Selection from films that contain gallium by work function

One candidate at a time, the work function of 14 films that contain gallium is calculated with PBE in the unnamed plane-wave code until one comes to 3.671 eV, within 0.050 eV. Candidates and their mean nearest-neighbour distance, from prior calculations:

| candidate | crystal structure | film | mean nearest-neighbour distance (Å) |
|---|---|---|---|
| Y5Mn5Al3Ga2(100) | – | 10 Å, Ga at the surface | 2.64 |
| Ti2AlGa(110) | Pmmm | 11.6 Å | 2.78 |
| Al2GaPtRu2(100) | Cmmm | 4.2 Å | 2.60 |
| LaGa2Ni(100) | Cmmm | 10.7 Å | 2.61 |
| Ga3InPt2(001) | – | 8 Å, In at the surface | 2.62 |
| Ga2Fe3Pt3(111) | – | 8 Å, Pt at the surface | 2.56 |
| Ga2Fe3Ni3(111) | – | 8 Å, Ni at the surface | 2.50 |
| Mn2AlGa(110) | Pmmm | 8.7 Å | 2.61 |
| La2AlGa3Ni2(100) | Cmmm | 6.4 Å | 2.60 |
| Ga2SbN(110) | – | 9 Å, N at the surface | 2.20 |
| GaPt(001) | P2_13 | 5.0 Å | 2.53 |
| GaInN2(010) | R-3m | 4.8 Å | 2.16 |
| Ga2Fe3Co5(110) | – | 10 Å, Ga at the surface | 2.42 |
| ScAl3Ga2N6(010) | C2/m | 4.5 Å | 2.04 |

Among films that contain gallium, a larger mean nearest-neighbour distance mostly goes with a smaller work function, according to earlier results. The search uses this.

The search starts with Ga2SbN(110), which gives 4.648 eV. To bring the value down, Y5Mn5Al3Ga2(100) is taken next, with a larger mean nearest-neighbour distance of 2.64 Å. It gives 3.653 eV. This crystal meets the criterion, so no further candidates are checked.